The aim of this search is to find the biaxial strain in the (001) plane at which the band gap of Al2GaSb2As (Imm2) reaches 0.44 eV, within 0.01 eV. The question is answered with PBE calculations in GPAW. It should be kept in mind that the runs are restricted to the settings 0, +0.5, +1 and +1.5 %.

As a starting point, a run at 0 % yields 0.47 eV. With the first run at an extreme setting and its value too high, all remaining choices lay on one side. Of these, +0.5 % was taken next. Its result was 0.46 eV. By a linear estimate from the two most recent runs, the target lies at about +1.50 %. The calculation at the nearest available setting, +1.5 %, gives 0.38 eV. The target lies between the results at +0.5 % and +1.5 %, so the next run is made at +1 %, between the two. It gives 0.44 eV. The value now agrees with the target of 0.44 eV within the tolerance, and the search is complete after four runs.

The runs discussed so far are summarised in the table below, which keeps the order in which they were performed.

| strain (%) | band gap (eV) |
|---|---|
| 0 | 0.47 |
| 0.5 | 0.46 |
| 1.5 | 0.38 |
| 1 | 0.44 |